CuBiO2 (P3m1): adjusting pressure to reach a target density

We look for the pressure that brings the density of CuBiO2 (P3m1) to 7.9 g/cm³, within 0.1 g/cm³, calculating each setting with PBE in Quantum ESPRESSO. We can only run the calculations at 0, 4, 8 and 16 GPa.

The first run, at 0 GPa, gives 7.6 g/cm³. The value so far is too low. Since pressure raises the density, we move to 4 GPa, which gives 8.0 g/cm³. That result is close enough to the target of 7.9 g/cm³, and we stop after two runs. The runs, interpolated, would give exactly 7.9 g/cm³ at about 3.00 GPa.